The volume per atom of TaAl10Co (R-3) is to be brought to 14.84 Å³ (tolerance 0.03 Å³) by varying the biaxial strain in the (0001) plane. Each run uses PET-MAD-S 1.6 in UPET. The calculations can be done at -2.4, -1.6, -0.8 and 0 % and at no other settings.

Starting at 0 %, the result is 15.00 Å³.

So far the value is too high. The next run uses -0.8 %, chosen because stretching a crystal usually gives it more volume. It gives 14.83 Å³.

That meets the target 14.84 Å³ within tolerance. Search stopped after two runs.

By interpolation between the runs, the exact value 14.84 Å³ corresponds to about -0.753 %.